Which strain along [0001] under uniaxial stress brings MgCdS2 (P3m1) to the wanted c-axis lattice thermal conductivity at 300 K

I searched for the strain along [0001] under uniaxial stress at which the c-axis lattice thermal conductivity at 300 K of MgCdS2 (P3m1) is 10.57 W/(m K), give or take 0.08 W/(m K), using PBEsol in VASP. The setup allows runs at -1.5, 0, +1.5 and +3 %, but not at any other setting.

The first run, at 0 %, gave 9.74 W/(m K). It came out too low. To find out which way to go, I ran -1.5 % as well and got 8.92 W/(m K).

A straight line through the last two runs reaches the target at about +1.5 %. The nearest setting available is +1.5 %, which gave 10.17 W/(m K). Going by a straight line through the last two points, about +2.5 % should hit the target. The nearest setting, +3 %, gave 10.53 W/(m K). With that, the target of 10.57 W/(m K) is met within the tolerance, and the search is done.